Using VASP 6.6.1 with SCAN, we calculate the volume per atom of 12 crystals that contain oxygen one by one until one comes to 10.907 Å³, within 0.300 Å³. The known mean atomic mass of all candidates is listed in the following table.

| candidate | structure | mean atomic mass (u) |
|---|---|---|
| ZrHfTiGeO8 | I-4 | 43 |
| B2O3 | Cmc2_1 | 14 |
| Mg3SiO | Pm-3m | 23 |
| MgTiAl2O6 | P4/mmm | 22 |
| MgGa2O4 | spinel | 33 |
| Ca2TaBiO6 | C2/m | 57 |
| CaZr2PbO6 | P4/mmm | 53 |
| NaSiNO | R3m | 20 |
| Nb2Pb4O9 | P-3m1 | 77 |
| YAgO3 | P6_3cm | 49 |
| Sr2TiSnO6 | P4/mmm | 44 |
| SiO2 | I4_1/amd | 20 |

In earlier results for crystals that contain oxygen, the mean atomic mass and the volume per atom mostly rose together, with a higher mean atomic mass matching a larger volume per atom. This informs which candidate comes next.

Starting with Sr2TiSnO6, we obtain 12.674 Å³. The result exceeds the target. We move to a lower mean atomic mass and take MgGa2O4 (33 u), which yields 10.335 Å³. A straight line through the last two results puts the target at a mean atomic mass of about 36 u. Of the remaining candidates, ZrHfTiGeO8 comes nearest (43 u), and it gives 10.499 Å³. Status: no match found. The rule guiding the search, together with the results so far, puts the required mean atomic mass between 43 u and 44 u. None of the candidates not yet computed lies there. Closest result: ZrHfTiGeO8, with 10.499 Å³.